Using PBEsol in the unnamed code, we search for the biaxial strain in the (0001) plane at which the band gap of Si7SnC8 (P3m1) equals 0.86 eV within 0.03 eV. Keep in mind that runs exist for -2.4, -1.2, 0, +1.2 and +2.4 % only.

Starting at 0 %, we obtain 0.74 eV. The result is too low, but a single run cannot tell us which way to move. A second run at +1.2 % gives 0.86 eV. This is within the tolerance, so the search ends here.